**Targeting a prescribed electron affinity of SnPbO2 (single layer) via the biaxial strain in its plane**

For SnPbO2 (single layer), the biaxial strain in its plane required for an electron affinity of 2.490 eV within 0.010 eV is located by successive LDA runs in VASP 6.6.1. Crystal structures were relaxed beforehand with PBE. Calculations are available only at the following settings: 0, +0.8, +1.6 and +3.2 %.

The search starts at +0.8 %, giving 2.567 eV.

Since the value is too high and its dependence on the setting is unknown, a second point at 0 % is calculated: 2.489 eV.

The setting 0 % yields 2.489 eV, which satisfies the target of 2.490 eV. Two runs were needed.